### AuSn (NiAs type): finding the share of Sn replaced by Y that gives the wanted density of states near the Fermi level

The question here is which share of Sn replaced by Y gives AuSn (NiAs type) a density of states near the Fermi level of 0.448 states/eV per atom, within 0.005 states/eV per atom. I calculated it with optB88-vdW in CP2K 2026.2. Structure relaxation was done earlier with r2SCAN, and I kept those structures here. The only settings available for runs are 0, 6.25, 12.5 and 25 %.

Starting at 12.5 %, I get 0.395 states/eV per atom. Since the result is too low and I could not yet tell which way to move, I tried 0 %: 0.346 states/eV per atom. A straight line through the last two runs reaches the target at about 26.0 %. The nearest setting available is 25 %, which gives 0.445 states/eV per atom. That is within the tolerance, so the search ends here.